**Which biaxial strain in the (0001) plane gives the target minimum direct gap in WMoTe4 (P-6m2)**

At which biaxial strain in the (0001) plane does the minimum direct gap of WMoTe4 (P-6m2) reach 0.884 eV, to within 0.009 eV? Calculations with LDA in GPAW with local orbitals answer this. Relaxation of the structures was done first, with rev-vdW-DF2. Calculations are limited to -2.4, -1.6, -0.8 and 0 %.

A first run is made at -2.4 %. It gives 1.077 eV. Since the first run sat at the edge of the available settings and its value was too high, the remaining settings all lie on one side. Of these, -0.8 % is tried next and gives 0.947 eV. A straight line through the two latest points meets the target at roughly -0.02 %. Next is 0 %, the nearest available, giving 0.889 eV. The result is within the tolerance. The search is complete after three runs.